Density of AlNi (CsCl type) as a function of biaxial strain in the (110) plane

At which biaxial strain in the (110) plane does AlNi (CsCl type) reach a density of 6.05 g/cm³, within 0.01 g/cm³? This is determined by calculations with PBE in VASP 6.6.1. Runs exist for -3, -2, -1 and 0 % only. Other settings are not covered.

At 0 %, the first calculation yields 5.88 g/cm³. Value so far: too low. Physically, stretching a crystal usually lowers its density. The search therefore moves to −2 %, with the result 6.05 g/cm³. This value meets the target within the tolerance, and the search is finished after two runs.